## Matching a desired mean nearest-neighbour distance within crystals of space group R-3m that contain tin

The question is which of 12 crystals of space group R-3m that contain tin has a mean nearest-neighbour distance of 2.555 Å, within 0.030 Å. Candidates were calculated one after another with PET-OMat-S using UPET. Known values of mean atomic mass for the candidates are given in the table.

```
candidate	mean atomic mass (u)
Co3Cu3Sn2	75.6
VSn3S8	55.3
Sn6As3P	96.8
Cs4Au7Sn2	165.2
SnPb	163.0
MgSnO2	43.8
Co3Ag3Sn2	92.2
SnP3	52.9
BeSnSe2	71.4
Ni3Au3Sn2	125.6
Sn5Bi	133.8
PbSnS2	97.5
```

The selection was guided by earlier results for crystals of space group R-3m that contain tin, in which a higher mean atomic mass is mostly accompanied by a larger mean nearest-neighbour distance.

The first candidate is MgSnO2, whose mean nearest-neighbour distance was calculated as 2.276 Å.

As the value fell short of the target, Co3Cu3Sn2, whose mean atomic mass is higher at 75.6 u, was calculated next and gave 2.558 Å.

The result matches the target of 2.555 Å, and the search among the crystals was ended.